# Finding the share of Mg replaced by Ca that gives MgC2 (P4_2/mnm) a chosen lattice parameter a

For MgC2 (P4_2/mnm), the question is at which share of Mg replaced by Ca the lattice parameter a reaches 4.04 Å, within 0.04 Å. Calculations with r2SCAN in VASP answer it one run at a time. It helps to keep in mind that the calculations cover just 0, 37.5, 62.5, 87.5 and 100 %, and nothing beyond these settings.

The first run, at 100 %, gives 4.41 Å. The first run already used a setting at one end of the available range, and its result came out too high. That leaves only settings on one side to try, so the next run uses 87.5 %. It gives 4.36 Å.

A linear estimate from the last two runs puts the target near 7 %. The nearest setting we can use is 0 %, and it yields 3.93 Å. A straight line through the last two runs reaches the target at about 22 %. The nearest available setting is 37.5 %, which gives 4.13 Å. The target of 4.04 Å lies between the results for 0 % and 37.5 %, two neighbouring settings, but neither of them comes within the tolerance. The closer of the two is 37.5 %, with 4.13 Å. A straight line drawn between the two results would reach the target at about 21 %.